Search over biaxial strain in the (001) plane for a target strain normal to the plane of BaSr3Pb4 (Cm)

The target was a strain normal to the plane of 0.3 % for BaSr3Pb4 (Cm), with a tolerance of 0.1 %, and the setting to find was the biaxial strain in the (001) plane. All runs used PET-MAD-S 1.6 in UPET. I was limited to runs at -1, -0.5, +0.5 and +1 %, so no intermediate settings were tried.

I started at +0.5 %, which gave -0.3 %.

Since a crystal that is stretched in a plane usually gets thinner across it and the current value was too low, the next run went to -0.5 %. That run gave 0.3 %.

That matched the target of 0.3 % within the tolerance, so I stopped.